## Search over pressure for a chosen electronic permittivity of LaAsO4 (I4_1/amd)

The aim was to find the pressure at which the electronic permittivity of LaAsO4 (I4_1/amd) reached 3.755, within 0.004. Calculations with LDA in the unnamed plane-wave code were used. Runs were possible only at 0, 4, 8, 12 and 16 GPa.

Run 1 was made at 0 GPa and gave 3.672. The search opened at an extreme setting. The value there was under the target, so the next run moved inward to 8 GPa, which yielded 3.719. A linear estimate from the last two runs put the target near 14.1 GPa. The run at 16 GPa, the closest setting available, gave 3.755. The run at 16 GPa gave 3.755, which met the target of 3.755. In total, three runs were made.